Calculations with PBE+D3(BJ) in VASP 6.6.1 are used to determine the pressure at which the lattice parameter c of CdGeBr2O2 (Pmm2) equals 8.4606 Å, within a tolerance of 0.0300 Å. The setup permits calculations at 0, 1.5, 3 and 6 GPa, and no other values can be chosen.

Starting at 0 GPa, the value comes out as 9.0459 Å.

It is known that pressure usually shortens the lattice parameters. With the present value too high, the search therefore continues with 1.5 GPa, and the result is 8.8124 Å.

According to a straight line through the last two points, the target lies at roughly 3.8 GPa. At 3 GPa, the nearest available setting, the value is 8.6668 Å.

A straight line through the last two runs reaches the target at about 5.1 GPa. The nearest available setting is 6 GPa, which gives 8.4637 Å.

This result lies within the tolerance of the target, and the search ends here.